The search covers 14 films that contain beryllium, of which one with an ionisation energy of 4.889 eV, to within 0.090 eV, is required. Each candidate is calculated individually with HSE06@PBE in GPAW. The geometries were not optimised in this step, having previously been relaxed with r2SCAN.

The band gap of each candidate is known from earlier calculations and is listed below.

```
candidate	crystal structure	film	band gap (eV)
MgBeHgS3(11-20)	P3m1	3.9 Å	3.49
Na2Be2O3(001)	P2_1/c	7.4 Å	4.53
BeS(10-10)	wurtzite	8.9 Å	4.62
ZnBeHgTe3(010)	Cm	8.5 Å	2.34
Zn2BeSeS2(11-20)	P3m1	7.5 Å	3.67
BeSe(110)	zinc blende	20.1 Å	3.18
BeCd4Te3Se2(010)	Cm	6.5 Å	2.34
Zn2BeS3(11-20)	P3m1	3.7 Å	4.57
BeSiAs2(110)	I-42d	11.3 Å	1.08
Zn2BeTeS2(010)	Imm2	7.8 Å	2.43
BeF2(0001)	P3_121	7.0 Å	9.45
ZnBeCdSe3(11-20)	P3m1	7.9 Å	2.85
CaBe2As2(11-20)	P-3m1	3.9 Å	2.78
BeCdSn2P4(100)	I-4	5.7 Å	1.49
```

In earlier results for films that contain beryllium, the band gap and the ionisation energy mostly rise together, those with a larger band gap having a higher ionisation energy. This serves as a guide to the choice.

The first candidate is Zn2BeTeS2(010), for which the ionisation energy comes out as 5.371 eV. Since the value exceeds the target, the next candidate should have a smaller band gap. The choice falls on BeCdSn2P4(100) (1.49 eV), which gives 4.929 eV. This identifies the crystal sought, and the search concludes after two runs.